This search covers 11 crystals that contain tellurium. The target is an effective hole mass of 0.22 mₑ, within 0.02 mₑ, and each candidate gets its own PBE+D3(BJ) run in the unnamed code. We already have the minimum direct gap of every candidate from earlier calculations. The table shows them.

```
candidate,minimum direct gap (eV)
In8TeSe6S (R3m),0.338
ScSbTe2S (R3m),1.085
Mo2TeS3 (Pmn2_1),1.109
Sb2Te2S (R3m),0.451
CdPbTeSe (R3m),1.019
Al2GaInTeSe3 (Cm),1.145
ZnPbTeSe (R3m),1.175
HgPbTeSe (R3m),0.888
Sb2TeSeS (R3m),0.491
Ga2TeSe (P6_3mc),0.369
In8TeSe6S (Cm),0.303
```

We use a trend from earlier results for crystals that contain tellurium: where the minimum direct gap is larger, the effective hole mass is mostly larger. The first candidate is In8TeSe6S (R3m). Its effective hole mass comes out as 0.13 mₑ. The value is below the target. We move to a larger minimum direct gap and try Sb2Te2S (0.451 eV), which gives 0.18 mₑ. Fitting a straight line to the last two results points to about 0.541 eV in minimum direct gap. Among those left, Sb2TeSeS is nearest with 0.491 eV. Its result is 0.21 mₑ. This is the crystal we wanted. We stop here.